Find, among 13 crystals of space group R-3m, one with a transverse speed of sound of 3.630 km/s within 0.100 km/s. Each candidate is calculated in turn with PET-OMat-S in UPET 0.3.1.

The candidates, with their known mean atomic mass:

\begin{tabular}{lr}
\hline
candidate & mean atomic mass (u) \\
\hline
Zn2TeSe & 84.3 \\
LaTlSe2 & 125.3 \\
TlSbTe2 & 145.3 \\
Sc6InN7 & 34.5 \\
K4CuP2 & 40.3 \\
Ru3Sn2 & 108.1 \\
ZrVN2 & 42.5 \\
AuPO2 & 65.0 \\
Y2CN & 51.0 \\
TiCrC2 & 31.0 \\
Zr5HfN8 & 53.3 \\
Sc4GaN5 & 32.0 \\
LiBiS2 & 70.0 \\
\hline
\end{tabular}

Earlier results for crystals of space group R-3m show that a higher mean atomic mass mostly goes with a lower transverse speed of sound. This guides the choice.

First, Sc6InN7. Its transverse speed of sound comes out as 5.189 km/s. Since the value is too high, AuPO2 follows, its mean atomic mass being higher at 65.0 u. It yields 1.896 km/s. By a straight line through the last two points, the target needs a mean atomic mass near 48.9 u. Y2CN, with 51.0 u, is closest among the rest and yields 3.685 km/s. Its value matches 3.630 km/s within the tolerance, so this is the crystal looked for.